Screening films that contain selenium by ionisation energy

The question is which of 10 films that contain selenium has an ionisation energy of 6.20 eV, within 0.05 eV. The ionisation energy is calculated for one candidate at a time with rSCAN in VASP 6.6.1. Structural relaxation was done beforehand with r2SCAN. For each candidate, the table below lists the band gap from earlier calculations.

\begin{tabular}{lrrr}
\hline
candidate & crystal structure & film & band gap (eV) \\
\hline
Zn3TeSeS(100) & Imm2 & 8.1 Å & 1.976 \\
CdPbSe2(10-10) & P6\_3mc & 3.7 Å & 1.511 \\
Sc2Ge2Te4Se(010) & Cm & 11.5 Å & 1.322 \\
BeSe(110) & zinc blende & 20.1 Å & 2.787 \\
Mg3Se2S(11-20) & P3m1 & 4.1 Å & 3.296 \\
Mg5Te3Se2(100) & C2/m & 13.7 Å & 1.688 \\
ZnCu2GeSe2S2(110) & Pmn2\_1 & 10.0 Å & 1.262 \\
MgSe(110) & zinc blende & 6.3 Å & 3.083 \\
KHgSe(001) & C2/m & 14.5 Å & 1.054 \\
BeCd4Te3Se2(010) & Cm & 8.7 Å & 1.972 \\
\hline
\end{tabular}

For films that contain selenium, those whose band gap is larger have mostly had an ionisation energy that is higher as well, according to earlier results. That guides which candidate comes next.

ZnCu2GeSe2S2(110) is calculated first and gives 5.11 eV.

The value falls short, so I move to Zn3TeSeS(100), where the band gap is larger (1.976 eV). It gives 5.60 eV.

The last two results, on a straight line, call for a band gap near 2.850 eV. BeSe(110) comes closest with 2.787 eV and gives 6.25 eV.

That matches the target of 6.20 eV, and the search stops after three runs.